**In-plane stress of HfTiV2O8 (P2) as a function of biaxial strain in the (001) plane**

The question considered here is at which biaxial strain in the (001) plane the in-plane stress of HfTiV2O8 (P2) reaches 3.52 GPa, to within 0.40 GPa. It is answered by calculations with MACE-MPA-0 in MACE. Only the settings -1.6, -0.8, +0.8 and +1.6 % are accessible to calculation.

At -0.8 %, the starting point, the result is -1.77 GPa.

At this stage the result is too low. It is known that more stretching needs more tensile stress, and the search therefore moves to +0.8 %, where the value is 1.77 GPa.

A linear estimate from the last two results places the target near +1.59 %. The run is therefore made at +1.6 %, the closest setting available, and yields 3.53 GPa.

It agrees with the target of 3.52 GPa within the tolerance, which concludes the search.